# Setting the strain along [1-100] under uniaxial stress for a given uniaxial stress of MoP (P6_3/mmc)

This page records a search for the strain along [1-100] under uniaxial stress that gives MoP (P6_3/mmc) a uniaxial stress of 4.265 GPa, within 0.800 GPa. All runs were made with PBE in the unnamed code. No settings other than -3, -1.5, +1.5 and +3 % are accessible for the runs.

First, +3 % is tried. This gives 7.554 GPa.

Because more stretching needs more tensile stress, a value that is too high indicates on which side the next setting should lie. The setting -1.5 % was taken and yielded -4.081 GPa.

The linear estimate from the last two runs is about +1.7 %. At +1.5 %, the closest setting available, 3.889 GPa is obtained.

With this, the target of 4.265 GPa is met within the tolerance, and the search is ended.

A complete list of the runs described above is given in the following table, in order of execution.

```
strain (%)  uniaxial stress (GPa)
3                           7.554
-1.5                       -4.081
1.5                         3.889
```